**Finding a crystal with a given effective hole mass among crystals with the rock-salt structure**

The task is to find, among 9 crystals with the rock-salt structure, one with an effective hole mass of 0.83 mₑ, within 0.03 mₑ. Candidates are calculated one after another with AM05 in SIESTA 5.4.2. The band gap of each candidate is known from earlier calculations and is listed in the table below.

| candidate | band gap (eV) |
|---|---|
| PbTe | 0.8 |
| BaTe | 2.0 |
| SrTe | 2.0 |
| AgBr | 0.9 |
| CsF | 5.4 |
| CaTe | 1.6 |
| SrO | 3.2 |
| PbS | 0.4 |
| CaO | 3.6 |

Earlier results for crystals with the rock-salt structure show that those with a larger band gap mostly have a larger effective hole mass, and we use this to guide the choice.

First, BaTe is calculated, with a result of 0.36 mₑ. The result lies below the target, so we pick SrO, whose band gap of 3.2 eV is larger. Its result is 0.82 mₑ. This crystal meets the target within the tolerance, and no further candidates need to be checked.